### Tuning the lattice parameter a of Mg (hcp) by pressure

For Mg (hcp), the pressure that gives a lattice parameter a of 3.03 Å, within 0.01 Å, is sought with r2SCAN calculations in GPAW. Only the settings 0, 2, 4 and 8 GPa are available for runs.

Run one: 0 GPa, with 3.18 Å.
It is known that pressure usually shortens the lattice parameters. With the current value too high, the next setting is 2 GPa, giving 3.13 Å.
The step helped but fell short. A run further on, at 4 GPa, yields 3.09 Å.
On a straight line through the last two points, the target lies at about 7.0 GPa. A run at the nearest setting, 8 GPa, gives 3.03 Å.
This is within tolerance of the target, 3.03 Å, and the search ends after four runs.